**Biaxial strain in the (001) plane needed for a chosen volume per atom in TiGa (P4/mmm)**

This search finds the biaxial strain in the (001) plane for which the volume per atom of TiGa (P4/mmm) equals 15.45 Å³ within 0.02 Å³. Calculations: PBEsol, CP2K. We can only run the calculations at 0, +0.8, +1.6 and +2.4 %.

Starting at 0 % yields 15.18 Å³. So far the result is too low. We know that stretching a crystal usually gives it more volume. This points to +1.6 %, which gives 15.44 Å³. The result meets the tolerance. We stop here.